Among 12 films with (100) faces, I searched for the one whose electron affinity is 5.011 eV, with a tolerance of 0.100 eV. I calculated the electron affinity for each candidate in turn using PBEsol in ABINIT.

I started from earlier calculations of the band gap, which I collected for all candidates in this table:

```
candidate,crystal structure,film,band gap (eV)
ScGaO3(100),C2/m,6.3 Å,3.68
Ga2O3(100),C2/m,11.9 Å,2.23
BaSrH2Cl2(100),–,"9 Å, Sr at the surface",3.85
Li3ICl2(100),I4/mmm,3.9 Å,3.48
Al2Ga2InP5(100),Imm2,3.9 Å,1.72
TeSe(100),C2,22.3 Å,0.25
Al2GaAs3(100),I-4m2,6.0 Å,0.21
Sc2O3(100),C2/m,10.8 Å,3.42
GaInP2(100),Pmn2_1,4.0 Å,1.77
Sc2GeS4(100),I-4m2,7.8 Å,0.61
AlPO4(100),I-4,10.1 Å,3.87
BaHCl(100),–,"9 Å, Ba at the surface",3.50
```

Earlier results for films with (100) faces show that those with a larger band gap mostly have a smaller electron affinity. I used this to guide my choice.

I began the search with BaHCl(100) and obtained 1.302 eV.

This was too low, so I chose a crystal with a smaller band gap next: Al2GaAs3(100), whose band gap is 0.21 eV. It gave 5.049 eV.

So this is the crystal I was searching for, and I stopped at this point.